Finding the strain along [111] under uniaxial stress that gives ZnTe (zinc blende) a chosen minimum direct gap

The strain along [111] under uniaxial stress is varied until the minimum direct gap of ZnTe (zinc blende), calculated with PBEsol in GPAW 26.7.0, lies within 0.01 eV of 1.16 eV. Calculations are available only at 0, +1, +2 and +3 %.

A first run at 0 % yields 1.28 eV. At the first setting, which lies at one end of those available, the value is too high. It follows that the next candidate is +1 %. This run gives 1.22 eV. Through the last two results, a straight line meets the target at about +2.0 %, so the next run is at +2 %. It gives 1.16 eV. This meets the target of 1.16 eV within the tolerance after three runs.

The following table gives every run in the sequence in which it was carried out.

| strain (%) | minimum direct gap (eV) |
|---|---|
| 0 | 1.28 |
| 1 | 1.22 |
| 2 | 1.16 |